## Finding the strain along [010] under uniaxial stress at which SiGe5N8 (Pm) has the required band gap

Calculations with PBE in VASP serve to determine the strain along [010] under uniaxial stress at which SiGe5N8 (Pm) reaches a band gap of 2.23 eV, within 0.01 eV. The accessible settings are limited to 0, +0.8, +1.6 and +2.4 %, and no intermediate values can be run.

The search starts at 0 %, which gives 2.27 eV.

With the first run at the end of the available range and its result too high, all remaining candidates lie on one side. +0.8 % is tried next and gives 2.23 eV. Here the result falls within the tolerance, which concludes the search.